## Matching a target elastic constant C11 within a set of crystals of space group P-3m1

Among 13 crystals of space group P-3m1, we look for one with an elastic constant C11 of 210.98 GPa, within 10.00 GPa, calculating the elastic constant C11 with PBE in the unnamed plane-wave code for one candidate at a time.

Each candidate's volume per atom is already available from earlier calculations, and we list these values here.

```json
[
  {"candidate": "MgSnPb4Te6", "volume per atom (Å³)": 33.5},
  {"candidate": "AuPtSn2", "volume per atom (Å³)": 22.2},
  {"candidate": "NbMoN2", "volume per atom (Å³)": 10.5},
  {"candidate": "Ge3TeS2", "volume per atom (Å³)": 22.3},
  {"candidate": "Fe3Co2Ni", "volume per atom (Å³)": 11.5},
  {"candidate": "Sn3Te2S", "volume per atom (Å³)": 30.0},
  {"candidate": "CuPtSn2", "volume per atom (Å³)": 20.2},
  {"candidate": "Ag3IBr2", "volume per atom (Å³)": 26.3},
  {"candidate": "LaYAl2O6", "volume per atom (Å³)": 12.9},
  {"candidate": "AgPtSn2", "volume per atom (Å³)": 22.5},
  {"candidate": "Cd2PbSe2S", "volume per atom (Å³)": 24.6},
  {"candidate": "LaScAl2O6", "volume per atom (Å³)": 12.1},
  {"candidate": "BaEuSi4", "volume per atom (Å³)": 23.1}
]
```

We are guided by earlier results for crystals of space group P-3m1, in which a larger volume per atom mostly came with a lower elastic constant C11. We begin with Fe3Co2Ni, whose elastic constant C11 comes out at 307.73 GPa. Since the value is too high, the next candidate should have a larger volume per atom. We chose CuPtSn2, with 20.2 Å³, and found 122.04 GPa. Being below the target, this calls for a candidate with a smaller volume per atom. LaYAl2O6, at 12.9 Å³, gives 187.85 GPa. Since the value is too low, the next candidate should have a smaller volume per atom. We chose LaScAl2O6, with 12.1 Å³, and found 214.27 GPa. This is within the tolerance of the target value, so this crystal is the one we were looking for, found after four runs.